Finding the thickness of a film with (10-10) faces that gives Ti2O (CdI2 type) a chosen density of states near the Fermi level

The task is to find the thickness of a film with (10-10) faces at which the density of states near the Fermi level of Ti2O (CdI2 type) reaches 1.41 states/eV per atom, within 0.02 states/eV per atom. Calculations with PBEsol in Quantum ESPRESSO 7.5 answer it. The search is limited to 7.7, 10.2, 12.8 and 15.3 Å. Runs cannot be made at any other setting.

The search starts at 10.2 Å. The result is 1.20 states/eV per atom. That is too low. The direction is not yet known. A second run goes at 15.3 Å. It gives 0.92 states/eV per atom. The last step went the wrong way. The next run is at 7.7 Å, on the other side. It gives 1.41 states/eV per atom. This lies within the tolerance. The search took three runs.